## Finding the strain along [100] under uniaxial stress at which Si4GeSn2C5 (Pm) reaches a target volume per atom

We want the strain along [100] under uniaxial stress at which Si4GeSn2C5 (Pm) has a volume per atom of 13.818 Å³. A tolerance of 0.009 Å³ is allowed. The runs use PBE in VASP 6.6.1. Runs are possible only at -1, -0.5, 0, +0.5 and +1 %.

At +0.5 %, the first run gives 13.910 Å³.
We try 0 % next, because the value is too high and stretching a crystal usually gives it more volume. The run gives 13.865 Å³.
The last two runs define a straight line. It meets the target at roughly −0.52 %. At −0.5 %, the nearest setting, we get 13.820 Å³.
Close enough. The search stops after three runs.

Below are all the runs from above. They appear in the order in which they were made.

| strain (%) | volume per atom (Å³) |
|---|---|
| 0.5 | 13.910 |
| 0 | 13.865 |
| −0.5 | 13.820 |